This search runs through 9 crystals that contain magnesium, one calculation at a time, until one has a formation energy of −0.88 eV/atom, within 0.08 eV/atom. All calculations use LDA in SIESTA 5.4.2. The starting point is the mean nearest-neighbour distance of each candidate, which earlier calculations have already supplied:

| candidate | structure | mean nearest-neighbour distance (Å) |
|---|---|---|
| Sr2MgPdO4 | P4/mmm | 2.0646 |
| MgMnTe2 | P3m1 | 2.6961 |
| Mg2In2HgBi | Pm | 2.9739 |
| Mg6SeS5 | P3m1 | 2.4482 |
| MgGeO3 | Cmcm | 1.9318 |
| Sr2MgCu2Bi2O8 | I4/mmm | 2.1295 |
| MgSb2 | P2_1/m | 2.9230 |
| MgPb3S4 | R-3m | 2.8256 |
| Mg2BrCl3 | P3m1 | 2.5189 |

The choice of candidates is guided by what earlier results show for crystals that contain magnesium: a larger mean nearest-neighbour distance usually comes with a higher formation energy.

First in line is Sr2MgPdO4, with a result of −2.08 eV/atom. To bring the value up toward the target, we take Mg2BrCl3, with a larger mean nearest-neighbour distance of 2.5189 Å. Its result is −2.14 eV/atom. The rule of thumb does not hold for Mg2BrCl3, whose result moved away from the target. Other things besides the mean nearest-neighbour distance matter, so the search continues. To bring the value up toward the target, we take Mg2In2HgBi, with a larger mean nearest-neighbour distance of 2.9739 Å. Its result is −0.14 eV/atom. A straight line through the last two results puts the target at a mean nearest-neighbour distance of about 2.8055 Å. Of the candidates left, MgPb3S4 comes nearest (2.8256 Å), and it gives −0.90 eV/atom. The value now falls within the accepted range around the target, so this is the crystal the search was after.